Selecting one of the crystals that contain chromium by its longitudinal speed of sound

Target: a longitudinal speed of sound of 8.9 km/s, within 0.2 km/s. Candidates: 11 crystals that contain chromium. Each is calculated with MACE-MPA-0 in MACE, one at a time. The candidates and their known mean atomic mass are listed here.

```
candidate,structure,mean atomic mass (u)
Nb2CrSi6,C222,45.1
CrBeN2,P6_3/mmc,22.3
VCr2AlSe6,R3,65.6
CrSi2,P6_222,36.1
TaNbCr2O8,C222,42.2
Ta4VCr2N7,C2/m,69.8
CrMoN2,R-3m,44.0
LiCrAsCl,P3m1,42.3
LiCrAsI,P3m1,65.2
ZrCrN2,P-6m2,42.8
Ta2NbV2CrC4,Pm,65.7
```

The choice is guided by earlier results for crystals that contain chromium. In these, the longitudinal speed of sound is mostly lower where the mean atomic mass is higher.

The first candidate is Ta4VCr2N7. Its longitudinal speed of sound comes out at 5.2 km/s.

Too low. Next is TaNbCr2O8, whose mean atomic mass is lower at 42.2 u. The result is 6.8 km/s.

This is too low. A crystal with a lower mean atomic mass is next: CrBeN2, with 22.3 u. It gives 9.0 km/s.

This meets the target of 8.9 km/s. The search ends here.